Search for the pressure that brings the density of PbZrO3 (cubic perovskite) to 8.13 g/cm³, within 0.02 g/cm³, using PET-OMat-S calculations in UPET. Calculations are limited to the settings 0, 2, 4, 6 and 8 GPa.

The first calculation, at 0 GPa, comes out at 7.84 g/cm³. The result is too low, and pressure raises the density. Moved to 2 GPa accordingly, which gives 7.94 g/cm³. The last two runs, joined by a straight line, meet the target at roughly 5.8 GPa. Using 6 GPa, the nearest available, gives 8.12 g/cm³. Inside the tolerance, so search finished. Total: three runs.